Runs with mBJ in VASP search for the biaxial strain in the (110) plane that brings the band gap of GaIn3N4 (P-43m) to 0.661 eV, within 0.020 eV. The crystal structures were relaxed beforehand with PBEsol. At 0, +1.2, +2.4 and +3.6 % a run is possible, and at no other setting.

A first calculation at +1.2 % returns 0.917 eV. Too high so far. With a single point the direction is unknown, so +2.4 % is tried next, giving 0.790 eV. Drawing a straight line through the last two results puts the target at about +3.6 %. The run at +3.6 %, the nearest setting, gives 0.653 eV. This lies within the tolerance. Done in three runs.